Which of 12 crystals that contain aluminium has a density of 3.88 g/cm³, within 0.20 g/cm³? To answer this, candidates are calculated one after another using RPBE in SIESTA.

For each candidate, the mean atomic mass is available in advance, as follows.

| candidate | structure | mean atomic mass (u) |
|---|---|---|
| TaAl2 | Cmmm | 78.3 |
| AlCoAgIr | F-43m | 96.5 |
| Ti3AlN | Pm-3m | 36.9 |
| AlInSbN | Pmm2 | 69.4 |
| Al2PN | R3m | 24.7 |
| Al2W | Cmmm | 79.3 |
| La2AlBiO6 | P-6m2 | 61.0 |
| Al2SbP | P3m1 | 51.7 |
| Al6InSb7 | R3m | 80.6 |
| Al2Ni | P-3m1 | 37.6 |
| Al4AsP3 | Cm | 34.5 |
| AlIn3As4 | Pmm2 | 83.9 |

In earlier work on crystals that contain aluminium, those with a higher mean atomic mass were mostly found to have a higher density. Candidates are picked with this in mind.

First to be calculated is Al4AsP3, with a density of 2.59 g/cm³. This is too low, so a crystal with a higher mean atomic mass comes next: Al2Ni, whose mean atomic mass is 37.6 u. It gives 4.45 g/cm³. The result lies above the target. The next choice, Ti3AlN, has a lower mean atomic mass of 36.9 u and gives 4.26 g/cm³. No crystal meeting the requirement was identified. The results gathered so far, together with the selection rule, indicate a mean atomic mass in the range 34.5 u to 36.9 u. There is no untried candidate in that range. Of the crystals examined, Ti3AlN came nearest, at 4.26 g/cm³.